Target: a density of 6.922 g/cm³ for HfNbGe2O8 (P-4m2), within 0.020 g/cm³, set by pressure. Runs use PBE in VASP. Calculations are available only at 0, 1.5, 3 and 4.5 GPa.

First run: 0 GPa, with 6.894 g/cm³. Because pressure raises the density, a value that is too low calls for a move to 3 GPa. That setting gives 7.042 g/cm³. With the target between the results at 0 GPa and 3 GPa, the next run at 1.5 GPa gives 6.970 g/cm³. The search ends without a match. Settings 0 GPa and 1.5 GPa are neighbours whose results bracket 6.922 g/cm³, yet both fall outside the tolerance. Closest is 0 GPa, at 6.894 g/cm³, and a straight line between the two results meets the target near 0.6 GPa.